Calculations with PBEsol in VASP 6.6.1, carried out for one candidate at a time, are used to find which of 13 crystals that contain chromium has a mean nearest-neighbour distance of 1.9766 Å within 0.0200 Å. For each candidate, the mean atomic mass is available in advance:

<table>
<tr><th>candidate</th><th>structure</th><th>mean atomic mass (u)</th></tr>
<tr><td>Ti5Cr2N7</td><td>C2/m</td><td>31.53</td></tr>
<tr><td>BaSr2TiCrO8</td><td>R3m</td><td>41.57</td></tr>
<tr><td>MgCr4CoO8</td><td>F-43m</td><td>29.94</td></tr>
<tr><td>CrCdTe2</td><td>R3m</td><td>104.90</td></tr>
<tr><td>NbCrWN3</td><td>Imm2</td><td>61.79</td></tr>
<tr><td>CrW2CN2</td><td>Amm2</td><td>76.62</td></tr>
<tr><td>Cr2AlCuSe6</td><td>R3</td><td>66.83</td></tr>
<tr><td>CrIn2F4</td><td>I4/mmm</td><td>51.09</td></tr>
<tr><td>NbCrC2</td><td>P-6m2</td><td>42.23</td></tr>
<tr><td>ZnCr2Ni</td><td>P4/mmm</td><td>57.02</td></tr>
<tr><td>CrInFeCu</td><td>P4mm</td><td>71.55</td></tr>
<tr><td>Ta2NbCr3C6</td><td>Pmmm</td><td>56.91</td></tr>
<tr><td>Mn2CrNi3P3</td><td>Amm2</td><td>47.87</td></tr>
</table>

For crystals that contain chromium, previous results show a larger mean nearest-neighbour distance in most cases where the mean atomic mass is higher. This relation directs the search. The search begins with Ta2NbCr3C6, whose mean nearest-neighbour distance comes out as 2.1409 Å. A result above the target calls for a crystal with a lower mean atomic mass. The next candidate, NbCrC2 (42.23 u), gives 2.0991 Å. The value lies above the target. The search therefore moves to Ti5Cr2N7, with a lower mean atomic mass of 31.53 u, and obtains 2.0517 Å. Since the result is too high, MgCr4CoO8 is chosen next for its lower mean atomic mass (29.94 u). Its calculation yields 1.9675 Å. This crystal is therefore the one sought, and the search ends.